At which thickness of a film with (110) faces does the mean nearest-neighbour distance of BAs (zinc blende) reach 2.022 Å, within 0.002 Å? PET-MAD-S 1.6 calculations in UPET are used to find out. The accessible settings are limited to 6.8, 10.1, 13.5 and 16.9 Å.

At 16.9 Å, the first calculation yields 2.051 Å. Too high a value from the first run, made at the outermost setting, leaves one side to search. Running 10.1 Å next yields 2.037 Å.

The change was in the right direction but too small, so the next run is at 6.8 Å. It gives 2.021 Å. With the result this close to 2.022 Å, within the tolerance, no further runs are needed. The search took three runs.

The runs, in the order in which they were made:

| thickness (Å) | mean nearest-neighbour distance (Å) |
|---|---|
| 16.9 | 2.051 |
| 10.1 | 2.037 |
| 6.8 | 2.021 |